For CaSnB2O6 (R-3), the biaxial strain in the (10-10) plane was sought at which the calculated density equals 4.101 g/cm³ within 0.004 g/cm³. All runs used PBE in VASP 6.6.1. At -1.5, -1, -0.5 and 0 %, and at no other setting, runs could be performed.

At 0 %, the initial value is 4.019 g/cm³. It is known that stretching a crystal usually lowers its density. With the current value too low, -1 % is chosen next and yields 4.074 g/cm³.

From a straight line through the two most recent results, the target should be met at roughly -1.49 %. At -1.5 %, the nearest available setting, the result is 4.101 g/cm³. With this value inside the tolerance, the search is complete.